# Screening crystals that contain iron for a target transverse speed of sound

The search covers 8 crystals that contain iron, with the goal of a transverse speed of sound of 2.65 km/s within 0.05 km/s. One candidate at a time is calculated with BEEF-vdW, run in VASP. Earlier calculations provide the mean nearest-neighbour distance for every candidate. These values are collected in the following table.

\begin{tabular}{lrr}
\hline
candidate & structure & mean nearest-neighbour distance (Å) \\
\hline
Fe2CoGe & F-43m & 2.4798 \\
Fe2CoSn & F-43m & 2.6011 \\
Fe2CoPb & F-43m & 2.6619 \\
GaFeCo2 & Heusler & 2.4826 \\
FeSn & CsCl type & 2.7172 \\
InFeCo2 & Heusler & 2.5990 \\
FeCo2Pb & Heusler & 2.6634 \\
AlFe & CsCl type & 2.4914 \\
\hline
\end{tabular}

Previous work on crystals that contain iron indicates that a larger mean nearest-neighbour distance usually accompanies a lower transverse speed of sound. This relation helps decide which candidate to try next.

We begin with GaFeCo2, for which the calculation gives 3.17 km/s.

As the result exceeds the target, we turn to a crystal with a larger mean nearest-neighbour distance, namely InFeCo2 (2.5990 Å), which yields 2.64 km/s.

The result falls within the tolerance, so this crystal is the one sought, found after two runs.